The question is at which biaxial strain in the (001) plane the strain normal to the plane of SiSn3C4 (P-43m) reaches −1.1 %, within 0.2 %. I answer it with PBE calculations in VASP. The settings open to me are -2.4, -1.2, +1.2 and +2.4 %. Nothing in between can be run.

The first run, at −2.4 %, gives 2.0 %. Status: the value is too high. From physics, a crystal that is stretched in a plane usually gets thinner across it. I therefore ran −1.2 % next, which returned 1.0 %.

A straight line through the last two runs reaches the target at about +1.3 %. The nearest available setting is +1.2 %, which gives −1.0 %. That meets the target within tolerance. I ended the search after three runs.